## Finding a crystal with a target formation energy among crystals that contain caesium

We screen 9 crystals that contain caesium for a formation energy of -3.40 eV/atom, allowing 0.09 eV/atom, with sequential PBEsol calculations in ABINIT.

We list the known mean atomic mass of the candidates below.

```
candidate           structure  mean atomic mass (u)
Cs2AgAsCl6             P4/mmm                    66
CsPbBrCl2              P4/mmm                    98
CsBr                rock salt                   106
CsSnBrCl2              P4/mmm                    80
CsRbHfF6                 P3m1                    57
Cs2K3LiTeO2             P-4m2                    61
CsRbZrCl6               F-43m                    58
CsGeBrCl2              P4/mmm                    71
CsPbI3       cubic perovskite                   144
```

For crystals that contain caesium, a higher mean atomic mass mostly goes with a higher formation energy in earlier results. We use this trend to choose the next candidate.

For CsBr, the first candidate, the calculation gives -1.91 eV/atom. The result lies above the target, which points to CsRbZrCl6 with its lower mean atomic mass of 58 u. It yields -2.07 eV/atom. The value exceeds the target. We therefore choose CsRbHfF6, whose mean atomic mass is lower at 57 u, and obtain -3.51 eV/atom. The search does not yield a crystal. By the guiding rule and the computed results, a suitable crystal has a mean atomic mass above 57 u and below 58 u. None of the candidates left untried meets this condition. The nearest value among the results belongs to CsRbHfF6 and amounts to -3.51 eV/atom.